On the choice of strain along [11-20] under uniaxial stress that gives SiSn3O8 (R-3) a desired density

The question here is at which strain along [11-20] under uniaxial stress the density of SiSn3O8 (R-3) reaches 6.760 g/cm³, within 0.005 g/cm³, and calculations with PBE in VASP are used to answer it. The search is confined to the settings 0, +1, +2 and +3 %, since these are the only ones at which a run can be made.

A first calculation at 0 % yields 6.789 g/cm³. It is known that stretching a crystal usually lowers its density. With the current value too high, this fixes the side on which the search must continue, and the run with +1 % returned 6.758 g/cm³. That is close enough to 6.760 g/cm³, so no further run is needed.